# Finding the pressure at which Mg2Si (antifluorite) reaches a target volume per atom

To locate the pressure at which Mg2Si (antifluorite) attains a volume per atom of 20.07 Å³ within 0.10 Å³, we performed PBEsol calculations in Quantum ESPRESSO at several settings. Runs are available at 0, 2, 4 and 6 GPa and at no other setting.

We begin at 2 GPa, where the calculation yields 20.38 Å³.

As the current result is too high and pressure lowers the volume per atom, the search continues on the side this indicates, with 4 GPa. That run gives 19.78 Å³. No setting reaches the target of 20.07 Å³ within the tolerance. The results for the neighbouring settings 2 GPa and 4 GPa lie on either side of it, and 4 GPa, with 19.78 Å³, is the closer one. A straight line through both results crosses the target at approximately 3.0 GPa.